Aim: a crystal among 15 crystals of space group R3m with a maximum zone-centre phonon frequency without LO shift of 381.9 cm⁻¹, within 30.0 cm⁻¹. Method: PBE in the unnamed code, one candidate at a time.

Before starting, I collect the known volume per atom of each candidate from earlier calculations in a table.

| candidate | volume per atom (Å³) |
|---|---|
| BaCaTi2O6 | 12.7 |
| CrAgS2 | 18.5 |
| CaZnAsI | 31.5 |
| HgZnTe2 | 33.0 |
| V2MnCoP2 | 12.9 |
| MgSiN2 | 11.1 |
| AlIn4Sb3P2 | 31.1 |
| Ga3InSb4 | 31.6 |
| YSc2AlN4 | 11.5 |
| TiTa2NbC4 | 11.0 |
| CdHgTeSe | 33.3 |
| Ga2CO | 12.8 |
| Al2CS | 15.7 |
| Ti2InNi2P | 15.7 |
| GaInBiP | 29.7 |

Guide for the search: among crystals of space group R3m, earlier results show that a larger volume per atom mostly comes with a lower maximum zone-centre phonon frequency without LO shift.

1. I begin with Al2CS and obtain a maximum zone-centre phonon frequency without LO shift of 717.6 cm⁻¹.
2. The value is above the target. I move to GaInBiP, whose volume per atom is larger (29.7 Å³), and obtain 303.6 cm⁻¹.
3. The last value is too low. I continue with CrAgS2, whose volume per atom of 18.5 Å³ is smaller, and get 362.1 cm⁻¹.

This crystal is the one I was looking for, so the search ends here.